# Finding the shear strain between [0001] and [1-100] that gives Al4Ni3 (R-3m) a chosen mean nearest-neighbour distance

Using UPET with PET-MAD-S 1.6, we search for the shear strain between [0001] and [1-100] at which Al4Ni3 (R-3m) reaches a mean nearest-neighbour distance of 2.4085 Å, within 0.0030 Å. Calculations are available only at the following settings: 0, +2.25, +4.5 and +6.75 %.

The search begins at 0 %, where the result is 2.4244 Å. Since the first run already sat at one end of the range of settings and its value was too high, the remaining candidates all lie on one side of it. Of these, +4.5 % comes next, and it gives 2.3880 Å. A straight line through the last two runs reaches the target at about +2.0 %. The nearest available setting is +2.25 %, which gives 2.4070 Å. That is close enough to 2.4085 Å, and the search stops after three runs.